## Search among crystals that contain silicon for a chosen volume per atom

Which of 10 crystals that contain silicon has a volume per atom of 14.3 Å³, within 0.7 Å³? The volume per atom is calculated for one candidate at a time with PBEsol in VASP.

The mean atomic mass of each candidate is already known and listed below.

| candidate | structure | mean atomic mass (u) |
|---|---|---|
| SiO | WC type | 22 |
| BaSi | Cmcm | 83 |
| MgSi3 | I4/mmm | 27 |
| MoSi2 | R-3m | 51 |
| CaSiH6 | P4/mmm | 9 |
| Si5Ge | P3m1 | 36 |
| BaAlSi | P-6m2 | 64 |
| SiGe2Sn | P-4m2 | 73 |
| Si3Ge | P3m1 | 39 |
| CaAuSi | P-6m2 | 88 |

Earlier data on crystals that contain silicon link the mean atomic mass to the volume per atom. A higher mean atomic mass there mostly means a larger volume per atom. This directs the search.

Si5Ge is calculated first. It gives 20.4 Å³.

The result is above the target. The next candidate should have a lower mean atomic mass. CaSiH6, at 9 u, gives 7.0 Å³.

The last two points, joined by a straight line, reach the target near a mean atomic mass of 24 u. SiO is the nearest candidate left (22 u). It gives 9.5 Å³.

Too low. MgSi3 is chosen next for its higher mean atomic mass of 27 u. The result is 15.5 Å³.

Search closed without a match after four runs. The results so far and the search rule put the wanted mean atomic mass between 22 u and 27 u. No untried candidate has a mean atomic mass in that interval. The closest result was that of MgSi3, at 15.5 Å³.